Looking through crystals that contain zinc for the right band gap

Here is the search for a band gap of 1.21 eV, within 0.10 eV, among 13 crystals that contain zinc. Each candidate was calculated in turn with WC in FLEUR. Relaxation of the structures was done earlier, with r2SCAN. Here are the known values of the mean atomic mass for all the candidates.

| candidate | structure | mean atomic mass (u) |
|---|---|---|
| Sr2ZnAs2 | I4/mmm | 78.09 |
| ZnSnO3 | R-3 | 46.42 |
| MgZn2O3 | P3m1 | 33.84 |
| Zn4TeSeS2 | Cm | 66.53 |
| ZnO | zinc blende | 40.69 |
| ZnHgTeS | P3m1 | 106.41 |
| MgZn3O4 | P3m1 | 35.56 |
| SrZn2P2 | P-3m1 | 56.07 |
| ZnCdO2 | P-4m2 | 52.45 |
| Hf4ZnPt | C2/m | 162.40 |
| Mg3ZnO4 | P-43m | 25.29 |
| Zn3Ag5 | Amm2 | 91.94 |
| ZnAl2O4 | spinel | 26.19 |

To choose, I relied on what earlier results show for crystals that contain zinc: where the mean atomic mass is higher, the band gap is mostly smaller.

The first candidate was ZnO, and its band gap came out as 0.59 eV. The value was below the target. Going to a lower mean atomic mass meant Mg3ZnO4, at 25.29 u, which gave 2.70 eV. Drawing a straight line through the last two points suggests a mean atomic mass of roughly 36.16 u. The closest remaining candidate is MgZn3O4, at 35.56 u, which gave 1.13 eV. That puts it within the tolerance, so I stopped the search with this crystal.